For InCuO (Cmme), the pressure is varied until the lattice parameter c equals 3.31 Å within 0.05 Å. Each run uses PBEsol in VASP. Only the settings 0, 2.5, 5 and 10 GPa are accessible to the calculations.

At 0 GPa, the first calculation yields 4.04 Å.

The current value is too high. Since pressure usually shortens the lattice parameters, the next run moves to 5 GPa, which gives 3.32 Å. With this result inside the tolerance of the target, the search is complete.